Task: find the strain along [100] under uniaxial stress at which SrLi2SnS4 (I-42m) has a volume per atom of 22.93 Å³ ± 0.01 Å³, using PBE in VASP. No setting other than -1.2, 0, +1.2 and +2.4 % can be run.

At +1.2 %, the first result is 22.84 Å³.

The value so far is too low. Since stretching a crystal usually gives it more volume, the next setting is +2.4 %, which gives 22.94 Å³. That meets the target 22.93 Å³ within the tolerance. Search complete after two runs.